Exercise: at which biaxial strain in the (001) plane does the maximum atomic spin moment of KLaRu2O6 (P4/mmm) reach 1.462 μB, within 0.005 μB? We answer this with calculations using r2SCAN in VASP 6.6.1. Calculations are available only at -3, -1.5, 0, +1.5 and +3 %.

We start at 0 %. The result is 1.397 μB. Too low. With one point we cannot tell which way to move. So we try −3 %. The result is 1.366 μB. The value moved away from the target. We therefore try +3 % instead. It gives 1.459 μB. The run at +3 % gives 1.459 μB, within the tolerance. The answer is +3 %, found after three runs.

For reference, the runs are listed below in the order in which they were made.

```
strain (%)  max. spin moment of an atom (μB)
0                                      1.397
−3                                     1.366
3                                      1.459
```